The question is this. At which pressure does the density of Cu3AsSe4 (I-42m) reach 6.10 g/cm³, within 0.02 g/cm³? Calculations with LDA in SIESTA will answer it. Calculations are available only at the following settings: 0, 1.5, 3 and 6 GPa.

A first calculation at 0 GPa yields 5.69 g/cm³. So far the result is too low. It is known that pressure raises the density. The search therefore moves to 3 GPa. The value there is 5.91 g/cm³. A straight line through the two latest results suggests about 5.6 GPa. Since 6 GPa is the nearest setting, we run there. It gives 6.10 g/cm³. That value falls within the tolerance, and the search stops here.

The following table summarises the runs. The order is that in which they were carried out.

| pressure (GPa) | density (g/cm³) |
|---|---|
| 0 | 5.69 |
| 3 | 5.91 |
| 6 | 6.10 |